At which share of Mo replaced by W does the lattice parameter a of MoS2 (single layer) come to 3.1168 Å, within 0.0005 Å? We answer this with PET-OMAD-S+D3(BJ) runs in UPET 0.3.1. The only settings we can calculate are 0, 25, 50, 75 and 100 %.

Starting point 100 %. Result: 3.1277 Å. At the extreme setting tried first, the value is too high, so only one direction is open. The next run takes 75 % and returns 3.1248 Å. A straight line through the last two runs reaches the target at about 6 %. The nearest available setting is 0 %, and it gives 3.1169 Å. That is within the tolerance. The search takes three runs in total.